# Locating the biaxial strain in the (001) plane that yields a desired maximum zone-centre phonon frequency without LO shift for NbTeF2 (P4/mmm)

At which biaxial strain in the (001) plane does the maximum zone-centre phonon frequency without LO shift of NbTeF2 (P4/mmm) reach 262.87 cm⁻¹, within 8.00 cm⁻¹? We answer this with MACE-MPA-0 calculations in MACE. No setting other than 0, +1.2, +2.4 and +3.6 % can be sampled.

At 0 %, the initial calculation yields 422.17 cm⁻¹.

The first run used a setting at one end of the available range and gave a value above the target, so only settings on one side remain. The next run, at +1.2 %, gives 366.61 cm⁻¹.

The last two results, joined by a straight line, meet the target at roughly +3.4 %. At +3.6 %, the nearest setting, the calculation yields 261.31 cm⁻¹.

The result is close enough to the target of 262.87 cm⁻¹, so no further runs are needed.

The runs, in the order carried out, are collected in the following table.

\begin{tabular}{lr}
\hline
strain (\%) & max. phonon at Γ, no LO shift (cm⁻¹) \\
\hline
0 & 422.17 \\
1.2 & 366.61 \\
3.6 & 261.31 \\
\hline
\end{tabular}